# Finding the biaxial strain in the (10-10) plane that gives GaPd3BiS2 (R-3m) a chosen volume per atom

At which biaxial strain in the (10-10) plane does the volume per atom of GaPd3BiS2 (R-3m) reach 19.15 Å³, to within 0.05 Å³? Calculations with PBE in GPAW answer this. The choice is restricted to -3, -1.5, 0, +1.5 and +3 %.

Starting at +3 %, the value comes out at 19.97 Å³.

The value so far is too high. Since stretching a crystal usually gives it more volume, the next setting is +1.5 %, on the side this points to. It gives 19.68 Å³.

Drawing a straight line through the last two results puts the target near -1.2 %. At -1.5 %, the nearest available, the value is 19.17 Å³.

This is close enough, and the search ends.